This entry records a search for the strain along [010] under uniaxial stress at which HfSi4GeN8 (Pm) has a volume per atom of 11.920 Å³, to within 0.010 Å³. All runs use MACE-MPA-0 in MACE 0.3.16. No settings other than 0, +0.75, +1.5 and +2.25 % could be computed in this series.

Starting at +1.5 %, the calculation yielded 11.987 Å³. The present result is too high, and because stretching a crystal usually gives it more volume, the appropriate side of the range is clear. The next run, at +0.75 %, returned 11.938 Å³. The last step went in the right direction but not far enough. The next run, at 0 %, gave 11.890 Å³. The target of 11.920 Å³ is bracketed by the results for 0 % and +0.75 %, which are neighbours among the available settings. Both miss the tolerance, so no setting is accepted. The result for +0.75 % is the closest, at 11.938 Å³. By linear interpolation the target would be reached at about +0.47 %.